This entry determines, by PBE calculations in CP2K, the biaxial strain in the (11-20) plane at which Zr2HfCN2 (P3m1) attains a mean nearest-neighbour distance of 2.2312 Å within 0.0030 Å. Only the settings -3, -2, -1 and 0 % are open to calculation.

The run at 0 % comes first and gives 2.2952 Å.
The value so far is too high. Since stretching a crystal usually moves its atoms apart, I move to -1 %, which gives 2.2742 Å.
From the last two runs, a straight line points to about -3.0 %. At -3 %, the nearest available setting, the result is 2.2310 Å.
The result falls inside the tolerance, and I stop the search at this point.